For AlGaBN3 (P3m1), the question is which pressure yields a minimum direct gap of 3.333 eV, within 0.020 eV. The answer is sought through PBE calculations performed with VASP. The admissible settings are limited to 0, 4, 8 and 12 GPa.

The first run, at 0 GPa, gives 3.213 eV. An extreme setting was used for the first run, and the resulting value fell short of the target. The remaining settings all lie on one side of it. Of these, 8 GPa came next and gave 3.441 eV.

A straight line through the last two runs reaches the target at about 4.2 GPa. The nearest available setting, 4 GPa, gives 3.333 eV. The value is sufficiently close to the target of 3.333 eV, and the search is complete after three runs.